Aim: find the strain along [100] under uniaxial stress at which NbAl2Ni9 (P4/mmm) has a uniaxial stress of 2.32 GPa (tolerance 0.20 GPa). Method: optB88-vdW, run in SIESTA 5.4.2. We are restricted to -1.5, -0.75, +0.75 and +1.5 %. Any other setting cannot be run.

First run at -1.5 %: -2.62 GPa.

The result is too low, and more stretching needs more tensile stress. Moved to -0.75 % accordingly, which gives -1.21 GPa.

Not there yet, though the trend is right. The run at +0.75 % gives 1.20 GPa.

Drawing a straight line through the last two points puts the target near +1.45 %. The closest setting on offer is +1.5 %. Result: 2.26 GPa.

This is close enough to 2.32 GPa, so the search ends here, after four runs.